Which of these 14 crystals that contain indium has a shear modulus of 38.4 GPa? We accept anything within 2.0 GPa and check candidates one by one with PET-OMat-S+D3(BJ) calculations in UPET 0.3.1. Each candidate's mean nearest-neighbour distance is already known from earlier calculations, and the table collects them:

\begin{tabular}{lrr}
\hline
candidate & structure & mean nearest-neighbour distance (Å) \\
\hline
Al2InAsP2 & I-4m2 & 2.417 \\
InAlSb2 & P3m1 & 2.710 \\
Ga2InAs3 & P6\_3mc & 2.495 \\
Al2Ga5InSb8 & Cm & 2.667 \\
GaIn2P3 & I-4m2 & 2.464 \\
GaIn2As3 & I-4m2 & 2.565 \\
AlInSbAs & P3m1 & 2.611 \\
Ga3In3Sb5P & P31m & 2.589 \\
Ga6In6TeSe5S6 & P31m & 2.524 \\
Sc3AlIn2N6 & P2/m & 2.197 \\
AlGa3In4N8 & Pm & 1.999 \\
GaIn2Sb3 & I-4m2 & 2.754 \\
Ga3InSb4 & P-4m2 & 2.684 \\
GaInTeSe & Cm & 2.599 \\
\hline
\end{tabular}

Earlier results give a useful rule for crystals that contain indium: where the mean nearest-neighbour distance is larger, the shear modulus is mostly lower. We let this guide the choice. The first candidate is Sc3AlIn2N6, which gives 133.2 GPa. Too high. GaIn2Sb3, whose mean nearest-neighbour distance is 2.754 Å, is larger in mean nearest-neighbour distance and gives 20.5 GPa. If we draw a straight line through the last two points, the target sits near a mean nearest-neighbour distance of 2.666 Å. The nearest remaining candidate is Al2Ga5InSb8, at 2.667 Å, which gives 26.1 GPa. From the last two results, a straight line says we need a mean nearest-neighbour distance of roughly 2.476 Å. Among the remaining crystals, GaIn2P3 is nearest with 2.464 Å. Its result is 35.3 GPa. A straight line through the last two results puts the target at a mean nearest-neighbour distance of about 2.396 Å. Of the crystals left, Al2InAsP2 comes closest with 2.417 Å, and it gives 37.4 GPa. This result is close enough to 38.4 GPa, which makes it the crystal we were after.